Which of 16 crystals of space group R3m has a longitudinal speed of sound of 2.91 km/s, to within 0.20 km/s? We calculate the longitudinal speed of sound for one candidate at a time, using PET-OMAD-S in UPET.

Here is the volume per atom of each candidate, as found in earlier calculations.

| candidate | volume per atom (Å³) |
|---|---|
| SiGe4SnN8 | 10.20 |
| Sn4Se3S5 | 24.12 |
| ZrSiGe4N8 | 10.35 |
| In5As2PN2 | 22.14 |
| SiSn2C5 | 12.22 |
| Al3In2As5 | 24.95 |
| MgSe | 26.15 |
| ZnHg7Te5Se3 | 31.59 |
| Cs4SnTeS3 | 39.87 |
| Sc3AlInN5 | 10.86 |
| Si3Ge | 20.60 |
| In8As4P3N | 25.35 |
| Ga3InBi3P | 29.80 |
| In4SbP3 | 27.46 |
| Zr2Ta2SiC3 | 13.27 |
| AlGa3Sb4 | 28.66 |

For crystals of space group R3m, earlier results suggest that the longitudinal speed of sound is mostly lower where the volume per atom is larger. This is our guide in choosing the next candidate. The search starts with In8As4P3N, for which we obtain 4.23 km/s. That is too high, so we pick a crystal with a larger volume per atom: ZnHg7Te5Se3, whose volume per atom is 31.59 Å³. It gives 2.83 km/s. That falls within the tolerance, so the search among the crystals is complete.